**The formation energy of crystals that contain sodium: a screening for a target value**

Out of 14 crystals that contain sodium, one is sought whose formation energy equals -2.87 eV/atom within 0.09 eV/atom. The formation energy is computed candidate by candidate with MACE-MPA-0+D3(BJ) in MACE. Earlier calculations give the volume per atom of each candidate. The values are listed below.

```
candidate            volume per atom (Å³)
K2NaNb3O9 (P3m1)                    13.19
NaLiNb2Se6 (R3)                     22.72
K2NaNb3Se9 (P3m1)                   26.35
NaSbTeSe (P2/m)                     27.78
Na3S2O (P3)                         18.54
NaHfTiBiO6 (F-43m)                  12.61
NaLiTa2O6 (R3)                      11.40
NaSrIn3P4 (P-43m)                   27.40
KNaTa2O6 (R3)                       14.16
NaTaO3 (Fd-3m)                      14.22
Na3AgO2 (R-3m)                      19.62
NaGa2AgBr8 (Amm2)                   33.89
NaLaTe2 (R-3m)                      33.02
Na2BH4ClO4 (P4/nmm)                 10.42
```

Earlier results for crystals that contain sodium show that a larger volume per atom mostly goes with a higher formation energy. This trend guides the choice of candidates.

1. The first candidate is NaTaO3. Its formation energy comes out as -2.74 eV/atom.
2. This result is too high. A crystal with a smaller volume per atom is taken next. This is K2NaNb3O9, with a volume per atom of 13.19 Å³, and it gives -2.64 eV/atom.
3. Contrary to the expected trend, K2NaNb3O9 takes the value further from the target. This shows that the volume per atom is not the only factor. The search continues. Since the result is too high, a candidate with a smaller volume per atom is chosen. NaLiTa2O6 has a volume per atom of 11.40 Å³ and gives -2.87 eV/atom.

This is the crystal that was looked for. No further candidate needs to be examined.